**Share of As replaced by P required for a target mean nearest-neighbour distance in AlInAs2 (P-4m2)**

The question considered is which share of As replaced by P brings the mean nearest-neighbour distance of AlInAs2 (P-4m2) to 2.455 Å, with a tolerance of 0.002 Å. It is answered by PBEsol calculations in GPAW. The search is restricted to the computed settings, namely 0, 25, 50, 75 and 100 %.

The search begins at 100 %, where the result is 2.421 Å.

A value that is too low at the outermost setting leaves only one direction open. This was the outcome of the first run, and the search continued with 50 %, which gave 2.451 Å.

Moving further in the same direction, the next run is made at 0 %. It gives 2.511 Å.

As 0 % and 50 % give values on either side of the target, the next run is at 25 %, with a result of 2.461 Å.

The closest result, 2.451 Å, was obtained with 50 %, but it is not within the tolerance. Neither is the result of the neighbouring setting. The two settings, 25 % and 50 %, give values on either side of 2.455 Å, and a linear estimate places the target at approximately 40 %.